At what biaxial strain in the (001) plane does the band gap of TaNbO5 (Pm) come to 2.09 eV? A result within 0.03 eV is accepted, and each run is made with PBEsol in the unnamed plane-wave code. Only a limited set of settings is available for the calculations, namely -1.2, 0, +1.2 and +2.4 %.

First, the calculation is carried out at 0 %. The result is 1.82 eV.

This is too low, and from a single run the direction of the next step cannot be known. A second run is therefore made at −1.2 %, giving 2.10 eV. Since this lies within the tolerance, no further run is needed.